# Finding the strain along [001] under uniaxial stress at which AlN (zinc blende) reaches a target uniaxial stress

Which strain along [001] under uniaxial stress gives AlN (zinc blende) a uniaxial stress of -3.54 GPa, allowing 0.40 GPa? The answer comes from calculations with RPBE, run in SIESTA. Runs can only be done at -2, -1, +1 and +2 %. Nothing in between is available.

The search begins at +1 %, with a result of 1.90 GPa.

We know that more stretching needs more tensile stress. With the value so far too high, the next setting to try is -1 %. It gives -1.75 GPa.

A straight line through the two latest runs crosses the target at about -2.0 %. The run at -2 %, nearest to this, gives -3.36 GPa.

That is close enough to the target of -3.54 GPa, so the search stops here after three runs.

For reference, the runs are collected here in the order in which they were carried out.

| strain (%) | uniaxial stress (GPa) |
|---|---|
| 1 | 1.90 |
| -1 | -1.75 |
| -2 | -3.36 |